We want the biaxial strain in the (001) plane at which ZnSe (zinc blende) has a mean nearest-neighbour distance of 2.425 Å. A tolerance of 0.001 Å is allowed. The runs use PBEsol in Quantum ESPRESSO. Only -2, -1, 0, +1 and +2 % can be used as settings.

At 0 %, the first run gives 2.438 Å. The value so far is too high. Since stretching a crystal usually moves its atoms apart, the next setting is -1 %. It gives 2.431 Å. Draw a straight line through the last two points. It hits the target near -1.9 %. The next run is at -2 % and gives 2.425 Å. Close enough. The search stops after three runs.